The band gap of Tl9Sb2AsS9 (P3m1) should come to 2.89 eV, within 0.01 eV. The question is which biaxial strain in the (11-20) plane achieves this. Runs with GLLB-SC in GPAW 26.7.0 are used to find out. All structures had first been relaxed with PBE. Only 0, +1, +2 and +3 % can be used. Other settings are not available for runs.

At 0 %, the first calculation gives 2.84 eV.
The first run used the setting at one end of the range. Its value was too low. Only settings on one side remain. The next run uses +2 %. It gives 2.95 eV.
A linear estimate from the last two runs points to about +0.9 %. The closest setting that can be used is +1 %. The result there is 2.89 eV.
The target is met. The search ends here, after three runs.